At what pressure does the lattice parameter a of NbO2 (rutile) reach 4.889 Å, within 0.002 Å? Calculations with PBEsol in Quantum ESPRESSO are used to answer this. Calculations are available only at 0, 2, 4, 6 and 8 GPa.

The first run, at 0 GPa, gives 4.923 Å. The value so far is too high. Since pressure usually shortens the lattice parameters, the next setting is 2 GPa, which gives 4.911 Å. Drawing a straight line through the last two results gives about 5.7 GPa for the target. We use 6 GPa, the nearest available setting, and obtain 4.889 Å. This meets the target of 4.889 Å within the tolerance, and no further runs are needed.